**Finding a target Debye temperature among crystals that contain lithium**

Goal: pick, from 9 crystals that contain lithium, a crystal with a Debye temperature of 324.4 K within 10.0 K. The Debye temperature comes from PET-MAD-S 1.6+D3(BJ) runs in UPET, one candidate at a time.

For each candidate, the volume per atom is known from earlier calculations and appears in the following table.

| candidate | structure | volume per atom (Å³) |
|---|---|---|
| LiIn3P2Te2 | P-4m2 | 28.448 |
| LiAgH2 | Pmn2_1 | 10.359 |
| Li2AgPSe4 | I-42m | 22.532 |
| Na2LiF3 | Immm | 10.647 |
| LiGaS2 | I-42d | 19.584 |
| LiMoBiO6 | Imma | 15.674 |
| LiSbS2 | P-3m1 | 20.051 |
| LiWAsO6 | Imma | 13.139 |
| Li2BiSbO6 | R3 | 10.746 |

Earlier results for crystals that contain lithium show that a larger volume per atom mostly goes with a lower Debye temperature. This guides the choice of the next candidate. First, LiGaS2 yields 349.1 K. That is too high, so the next candidate has a larger volume per atom: Li2AgPSe4, at 22.532 Å³. It gives 207.9 K. Fitting a straight line to the last two points gives a volume per atom of roughly 20.100 Å³. Of the remaining crystals, LiSbS2 comes closest at 20.051 Å³. It yields 323.7 K. This crystal satisfies the target of 324.4 K within the tolerance, and the search closes after three runs.